## Finding the biaxial strain in the (0001) plane that gives SrHfFe2O6 (R3) a chosen mean nearest-neighbour distance

The aim is to find the biaxial strain in the (0001) plane at which SrHfFe2O6 (R3) has a mean nearest-neighbour distance of 2.0705 Å, within 0.0010 Å. The runs were made with MACE-MPA-0 in MACE. Runs are possible at 0, +1, +2 and +3 %, and not at any setting in between.

The search starts at +1 %, with a result of 2.0606 Å.

It is known that stretching a crystal usually moves its atoms apart. As the value obtained so far is too low, the search moves to +2 %, and the result there is 2.0708 Å.

This meets the target of 2.0705 Å within the tolerance, and no further runs are needed.